This search looks for the pressure at which the volume per atom of MgZnO2 (C2/m) equals 9.376 Å³, with a tolerance of 0.020 Å³. The calculations are done with r2SCAN in the unnamed plane-wave code. Runs can be performed at 0, 2.5, 5, 7.5 and 10 GPa and at no other settings.

The search begins at 10 GPa, which gives 9.043 Å³. The value so far is too low. Since pressure lowers the volume per atom, the next setting is 5 GPa. It gives 9.261 Å³. By a linear estimate from the two most recent runs, the target lies at about 2.4 GPa. At 2.5 GPa, the nearest available setting, the result is 9.381 Å³. With the target at 9.376 Å³, the result falls within the tolerance. The search therefore stops.